Sought is the biaxial strain in the (0001) plane at which Hf3Ti2Ga3 (P6_3/mcm) has a mean nearest-neighbour distance of 2.714 Å, within 0.003 Å. Calculations with r2SCAN in GPAW are used. Results can be obtained at -1.2, 0, +1.2 and +2.4 % and at no intermediate or additional settings.

The first run, at 0 %, gives 2.733 Å.

It is known that stretching a crystal usually moves its atoms apart. With the current value too high, −1.2 % was therefore chosen next, and 2.714 Å was obtained.

Since the target is reached within the tolerance, the search is complete.